Finding the share of Ga replaced by In that gives AlGa2Sb2As (Cm) a chosen lattice parameter c

PBE calculations in VASP are used to find the share of Ga replaced by In at which the lattice parameter c of AlGa2Sb2As (Cm) equals 10.4598 Å to within 0.0200 Å. Runs are available at 0, 25, 50, 75 and 100 % and at no other settings.

Starting at 75 %, we get a result of 10.5433 Å.

The value lies above the target. One point does not show the direction of change, so we try 25 % next and get 10.3253 Å.

Fitting a straight line through the last two runs, we expect the target near 56 %. The closest setting available is 50 %, and there the result is 10.4534 Å.

That is within the tolerance, and the search stops here, after three runs in total.